The band gap of crystals of space group P3m1 compared with a target value

We look for a crystal with a band gap of 1.9 eV, allowing 0.1 eV, among 11 crystals of space group P3m1. One candidate at a time is calculated with r2SCANh in VASP. All structures were first relaxed with PBE. Only then were the listed properties calculated, with a different method.

The mean atomic mass of each candidate is already known and is listed in the table below.

```
candidate   mean atomic mass (u)
YScAlN3                    33.81
Ga2InSbAs2                 87.64
Si2GeSn                    61.88
TiSiC2                     24.99
Ga2AsP                     61.34
Al2AsP                     39.96
In2AsP                     83.88
InBN2                      38.41
Ga2InAs2P                  72.51
MgCd2O3                    49.52
ZnHgTeSe                  118.14
```

To choose among the candidates, we use what earlier results for crystals of space group P3m1 show: a higher mean atomic mass mostly comes with a smaller band gap.

We begin with Ga2InSbAs2. Its band gap comes out as 0.2 eV.

That is too low, so the next candidate has a lower mean atomic mass: TiSiC2, with 24.99 u. It gives 1.9 eV.

This is close enough to 1.9 eV, so this crystal is the answer to the search.